For BN (zinc blende), we search for the share of B replaced by Al that yields a density of 3.19 g/cm³, allowing a deviation of 0.01 g/cm³. Each trial is a calculation with PBE in ABINIT. The calculations, however, can only be carried out at 0, 25, 50, 75 and 100 %, and at no other settings.

Starting at 50 %, we obtain 3.33 g/cm³. The value so far lies above the target. Since one run cannot show the direction to go, we try 75 % next and obtain 3.27 g/cm³. The last step went the right way but not far enough, so the next run is at 100 %, further on. It gives 3.19 g/cm³. That is within the tolerance around the target of 3.19 g/cm³, which brings the search to an end.